**Selecting one of the crystals of space group P6/mmm by its volume per atom**

The task is to find, among 12 crystals of space group P6/mmm, one with a volume per atom of 11.6 Å³ ± 0.6 Å³. Candidates are calculated one after another with PBE+D3(BJ) in VASP 6.6.1. The table gives the known mean atomic mass of all candidates.

```
candidate	mean atomic mass (u)
Hf	178.49
RbCl4	45.45
Ti	47.87
B	10.81
LiSe6	68.68
YSi2	48.36
Sc	44.96
MgB2	15.31
TiB6	16.10
ZrB2	37.61
Mo	95.95
C	12.01
```

In earlier results for crystals of space group P6/mmm, those with a higher mean atomic mass mostly also had a larger volume per atom. This trend is used to decide which candidate to try next.

Candidate 1 is TiB6, giving 9.1 Å³. The value is too low, so the search turns to a higher mean atomic mass: ZrB2, at 37.61 u, gives 10.0 Å³. Joining the last two results by a straight line gives a mean atomic mass of roughly 75.85 u for the target. The nearest candidate left is LiSe6 (68.68 u), and it gives 24.4 Å³. Assuming a linear relation through the last two results, the target corresponds to a mean atomic mass of about 41.06 u. The remaining candidate closest to this is Sc, with a mean atomic mass of 44.96 u, and it yields 23.3 Å³. The search ends here without a match. From the results so far and the rule that guided the search, the wanted crystal should have a mean atomic mass between 37.61 u and 44.96 u, but none of the untried candidates falls in that range. The closest result was that of ZrB2, with 10.0 Å³.